We have 13 crystals that contain nitrogen and want one with a density of 10.8 g/cm³, give or take 0.4 g/cm³. The density is calculated with PBE, using Quantum ESPRESSO, for one crystal at a time.

The table below lists the mean atomic mass of each candidate, which is already known.

| candidate | mean atomic mass (u) |
|---|---|
| Fe4N (P-43m) | 47 |
| W2MoN3 (P-62m) | 84 |
| Ta2NbCN2 (P-6m2) | 82 |
| K2NCl (P-6m2) | 32 |
| Ge3N4 (Fd-3m) | 39 |
| Hf4Ti2C3N3 (Pm) | 74 |
| Si3N4 (P6_3/m) | 20 |
| VFeN2 (P-4m2) | 34 |
| Sc3GaN4 (R-3m) | 33 |
| CdGeN2 (R3m) | 53 |
| Ta2Nb3CN4 (P3m1) | 71 |
| Al3B3PN5 (P3m1) | 18 |
| Ga3InAs2N2 (Pm) | 63 |

For crystals that contain nitrogen, earlier results give a useful rule: the mean atomic mass and the density mostly rise together, so a higher mean atomic mass points to a higher density. We let this guide the search.

We start with Sc3GaN4. Its density is 4.9 g/cm³.

Too low. We therefore choose Ta2Nb3CN4, with a higher mean atomic mass of 71 u, and obtain 10.7 g/cm³.

This result agrees with 10.8 g/cm³ within the tolerance, and the search ends with this crystal after two runs.